For a set of 9 films that contain titanium, a candidate with a net spin moment per atom of 0.403 μB, within 0.020 μB, was sought. The calculations were performed with SIESTA and PBEsol, one candidate at a time. All calculations were performed on geometries previously relaxed with PBE. The density of states near the Fermi level of each candidate, as known from earlier calculations, is listed in the following table.

```
candidate,crystal structure,film,DOS within 0.2 eV of the Fermi level (states/eV per atom)
TiV3O8(001),Immm,9.8 Å,0.4
YTiO3(100),Pnma,11.4 Å,0.3
TiVO4(100),I-4m2,7.5 Å,0.4
TiAu3(100),I4/mmm,6.4 Å,0.8
Ti3Al2Cu(001),P2/m,20.4 Å,1.0
ZrTiCu2(001),–,"12 Å, Zr at the surface",1.0
TiMnSbAs(11-20),P3m1,3.7 Å,0.5
TiNbN2(11-20),P-6m2,8.8 Å,0.6
TiTa3NbC5(100),–,"9 Å, Ti at the surface",0.4
```

Candidates were selected with the help of earlier results for films that contain titanium, which show that a higher density of states near the Fermi level mostly coincides with a smaller net spin moment per atom.

1. The first candidate was TiAu3(100), for which a net spin moment per atom of 0.000 μB was obtained.
2. As the value was too low, TiMnSbAs(11-20) was taken next because of its lower density of states near the Fermi level of 0.5 states/eV per atom. A value of 1.092 μB was obtained.
3. Since the value exceeded the target, TiNbN2(11-20), with a higher density of states near the Fermi level of 0.6 states/eV per atom, was calculated next, yielding 0.048 μB.

The search was ended without a match after three runs. From the results obtained and the rule used to guide the search, the wanted crystal would be expected to have a density of states near the Fermi level between 0.5 states/eV per atom and 0.6 states/eV per atom, but none of the untried candidates falls within this interval. The closest value was found for TiNbN2(11-20), at 0.048 μB.